### Tuning the transverse strain of Zr4Al3C6 (P6_3/mmc) by strain along [0001] under uniaxial stress

Sought: the strain along [0001] under uniaxial stress at which Zr4Al3C6 (P6_3/mmc) has a transverse strain of -0.37 %, within 0.05 %. Calculated with PBEsol in Quantum ESPRESSO. Runs are possible only at the following settings: -3, -1.5, +1.5 and +3 %.

At -1.5 % the result is 0.29 %. The value so far is too high. Since a crystal that is stretched in one direction usually shrinks across it, the next run uses +3 %, which gives -0.50 %. The target lies between the results at -1.5 % and +3 %, so +1.5 % is next. It gives -0.26 %. No available setting gives -0.37 % within the tolerance. It falls between the results for +1.5 % and +3 %, and the closer of these is +1.5 %, with -0.26 %. Linear interpolation suggests about +2.2 %.